### Screening films that contain tin for a given surface energy

We look for a surface energy of 0.919 J/m², within 0.040 J/m², among 14 films that contain tin. Each candidate is calculated in turn with PBE in VASP 6.6.1. The mean nearest-neighbour distance of each candidate is known from earlier calculations:

```
candidate        crystal structure    film  mean nearest-neighbour distance (Å)
MnNi2Sn(110)               Heusler   8.6 Å                                 2.54
GeSnO4(010)               P2_12_12   5.1 Å                                 1.89
SnPbSeS(11-20)                 R3m   6.4 Å                                 2.66
Li2Au3Sn(010)                 C2/m   4.2 Å                                 2.65
In2AuSn2(001)                 C2/m  19.1 Å                                 2.98
Si3SnC4(11-20)                 R3m   8.1 Å                                 1.88
AuPdSn2(10-10)               P-3m1   3.7 Å                                 2.71
CuAuSnBi(11-20)               P3m1   8.9 Å                                 2.70
AgSnTeSe(11-20)                R3m   6.3 Å                                 2.76
MgSnN2(11-20)                 P3m1   8.6 Å                                 2.03
SnSb(001)                rock salt   9.3 Å                                 3.03
LaSn3(111)              Cu3Au type   8.3 Å                                 3.18
CdSnO3(001)                   Pnma   8.3 Å                                 2.12
TiSnPb2O6(100)                I4/m   8.5 Å                                 2.06
```

Among films that contain tin, a larger mean nearest-neighbour distance has mostly gone with a lower surface energy in earlier results. The search uses this to pick candidates.

1. For SnSb(001), the first candidate, the result is 0.296 J/m².
2. That is below the target, so the next candidate has a smaller mean nearest-neighbour distance: MnNi2Sn(110), at 2.54 Å. It gives 1.216 J/m².
3. A straight line through the last two results puts the target at a mean nearest-neighbour distance of about 2.70 Å. Of the crystals left, CuAuSnBi(11-20) comes nearest, at 2.70 Å, and gives 0.539 J/m².
4. From the last two results, a straight line meets the target at a mean nearest-neighbour distance of roughly 2.61 Å. Among those left, Li2Au3Sn(010) is nearest with 2.65 Å, and its result is 0.622 J/m².

Summary after four runs: the wanted crystal should have a mean nearest-neighbour distance somewhere between 2.54 Å and 2.65 Å, going by the results and the rule behind the search. The untried candidates all lie outside this range, so the search ends here. The closest value obtained was 1.216 J/m², for MnNi2Sn(110).